**Finding a crystal with the right minimum optical phonon frequency among crystals of space group P6_3/mmc**

Which of these 9 crystals of space group P6_3/mmc has a minimum optical phonon frequency of 28 cm⁻¹? We accept anything within 2 cm⁻¹ and check candidates one by one with PBEsol calculations in VASP.

Here is the volume per atom for each candidate, known from earlier calculations:

| candidate | volume per atom (Å³) |
|---|---|
| Ti3GeC2 | 12.010 |
| CsMgI3 | 39.763 |
| ScTi2N | 14.632 |
| SrCuSb | 25.272 |
| LiTaTe2 | 21.980 |
| WMoN2 | 9.919 |
| LiTaO2 | 9.429 |
| AlInO3 | 10.930 |
| KO | 17.674 |

To choose the next candidate, we lean on earlier results for crystals of space group P6_3/mmc, which show that those with a larger volume per atom mostly have a lower minimum optical phonon frequency. First up is KO, with a minimum optical phonon frequency of 81 cm⁻¹. The result exceeds the target. The next choice, CsMgI3, has a larger volume per atom of 39.763 Å³ and gives 17 cm⁻¹. With the value below the target, SrCuSb is tried next for its smaller volume per atom of 25.272 Å³. The result is 66 cm⁻¹. One thing to write down before we move on: this search finished without a hit. The rule we searched by and the numbers so far both point to a volume per atom between 25.272 Å³ and 39.763 Å³, yet none of the candidates left untried has one in that range. Of everything we ran, CsMgI3 came closest, at 17 cm⁻¹.